Screening crystals of space group R3m for a target minimum direct gap

Using HSE06@PBE in GPAW 26.7.0, we calculate the minimum direct gap of 12 crystals of space group R3m in sequence until one reaches 2.6 eV within 0.2 eV. The crystal structures were relaxed beforehand with PBEsol. Known values of mean atomic mass for the candidates are as follows.

\begin{tabular}{lr}
\hline
candidate & mean atomic mass (u) \\
\hline
KCNO & 20.28 \\
LiNbO3 & 29.57 \\
KClO3 & 24.51 \\
RbClO3 & 33.78 \\
ZnPbS2 & 84.17 \\
Bi3AsS3 & 114.01 \\
BaSrNCl & 68.60 \\
AlBBiAs & 80.42 \\
ZrHfPb2O6 & 78.01 \\
Cs2SeI3Br3 & 107.24 \\
BaSrNF & 64.49 \\
ZnBeSe2 & 58.08 \\
\hline
\end{tabular}

Prior data on crystals of space group R3m link a higher mean atomic mass with a smaller minimum direct gap in most cases. This relation directs the search.

First, ZnPbS2 is calculated, yielding 2.3 eV. The result falls short of the target. We turn to AlBBiAs, whose mean atomic mass is lower at 80.42 u, and obtain 0.9 eV. Against expectation, the value for AlBBiAs moved away from the target, showing that mean atomic mass is not all that counts. Since the value lies below the target, we choose BaSrNF, a crystal with a lower mean atomic mass (64.49 u). It returns 2.7 eV. With the target of 2.6 eV met, this crystal is the one sought, found after three runs.